Target: a volume per atom of 20.282 Å³ (within 0.090 Å³) for WMoSe4 (P-3m1). The biaxial strain in the (0001) plane is varied and each setting is calculated with rev-vdW-DF2 in VASP 6.6.1. The answer is limited to the computed settings, which are -1.5, 0, +1.5 and +3 %.

A first calculation at 0 % yields 20.557 Å³. So far the value is too high. It is known that stretching a crystal usually gives it more volume. Accordingly -1.5 % is tried next and yields 20.085 Å³. The target of 20.282 Å³ lies between the results for -1.5 % and 0 %, which are neighbouring settings, but neither result is within the tolerance. The closest is -1.5 %, with 20.085 Å³. A straight line between the two results reaches the target at about -0.9 %.